### A target maximum zone-centre phonon frequency without LO shift among crystals that contain selenium

Using PET-OMat-S in UPET 0.3.1, we calculate the maximum zone-centre phonon frequency without LO shift of 14 crystals that contain selenium one at a time until one reaches 181 cm⁻¹, within 8 cm⁻¹. Each candidate has already had its volume per atom calculated, and these earlier results are summarised below.

```
candidate     structure  volume per atom (Å³)
Zn2Hg3Pb3Se8       Cmm2                  32.2
AlGaCu2Se4          I-4                  22.4
Hg4TeSe2S        P4/mmm                  25.3
Mg7ZnTe2Se6        Amm2                  28.2
CdSe          NiAs type                  24.1
NaCrSeS             R3m                  19.6
Sn2Pb2TeSe3        Pmmm                  30.3
Cd6TeSeS4          P3m1                  28.3
SnPbSe2            R-3m                  28.9
CdPbSe2             R3m                  34.6
CaCdGeSe3           P-6                  27.6
ZnPb2Te2Se         I4mm                  30.1
Cd5TeSeS3           R3m                  28.8
BeCd2Se3             Cc                  24.9
```

Among crystals that contain selenium, a larger volume per atom has mostly gone together with a lower maximum zone-centre phonon frequency without LO shift in earlier results. This trend, which we apply only within crystals that contain selenium, guides our choice.

For the first candidate, Cd5TeSeS3, the calculation gives 275 cm⁻¹.

The result is too high, so we pick Zn2Hg3Pb3Se8, which has a larger volume per atom of 32.2 Å³. Its calculation gives 177 cm⁻¹.

This is the crystal we were looking for, so the search ends here after two runs.